This search looks for the share of B replaced by C that gives FeB4 (Pnnm) a lattice parameter c of 2.9918 Å, within 0.0040 Å. All runs use r2SCAN in VASP 6.6.1. Runs can only be done at the following settings: 0, 3.12, 6.25 and 12.5 %.

We start at 0 % and get 3.0009 Å. With the first run at one end of the range and its value too high, the remaining choices all lie on one side. Running 3.12 % gives 2.9799 Å. No setting hits the target here. 0 % and 3.12 % sit next to each other and their results bracket 2.9918 Å, yet both miss the tolerance. The nearest one is 0 %, at 3.0009 Å, and interpolating linearly between them puts the target at roughly 1.4 %.